# Searching crystals of space group Cm that contain nitrogen for a target band gap

Question: which of 9 crystals of space group Cm that contain nitrogen reaches a band gap of 1.107 eV, within 0.080 eV? Candidates are taken one by one and calculated with revPBE in SIESTA. Here are the mean nearest-neighbour distances of all candidates, taken from earlier calculations.

```
candidate	mean nearest-neighbour distance (Å)
ZrHfCN	2.3078
GaPN2O	1.6815
W4MoN5	2.1831
WMo7N8	2.1616
InPN2O	1.7507
Sc4AlGaN6	2.0122
AlGa5N6	1.9594
AlBPN	1.8177
AlGaIn4N6	2.0691
```

Among crystals of space group Cm that contain nitrogen, a larger mean nearest-neighbour distance has mostly gone with a smaller band gap in earlier results. The search uses this to pick candidates.

First calculated: ZrHfCN, giving 0.000 eV. Too low, so a smaller mean nearest-neighbour distance is wanted next. AlGaIn4N6, with 2.0691 Å, gives 0.345 eV. Below the target. Next is AlGa5N6, with a mean nearest-neighbour distance of 1.9594 Å, which is smaller. The calculation gives 2.035 eV. Through the last two results a straight line suggests a mean nearest-neighbour distance near 2.0196 Å. Sc4AlGaN6, at 2.0122 Å, is the nearest of the remaining candidates and gives 1.078 eV. That matches the target 1.107 eV within the tolerance, and the search ends after four runs.